## Determination of the biaxial strain in the (110) plane at which AlGa2P3 (I-4m2) attains a prescribed mean nearest-neighbour distance

It is asked at which biaxial strain in the (110) plane the mean nearest-neighbour distance of AlGa2P3 (I-4m2) reaches 2.350 Å, within 0.001 Å. The question is answered by calculations with PBEsol in VASP 6.6.1. The settings open to calculation are restricted to -1, 0, +1 and +2 %.

The first run, at 0 %, gives 2.358 Å.

The value obtained so far is too high. Since stretching a crystal usually moves its atoms apart, the next run is made at −1 %, which gives 2.350 Å. The tolerance is thereby met, and no further runs are needed.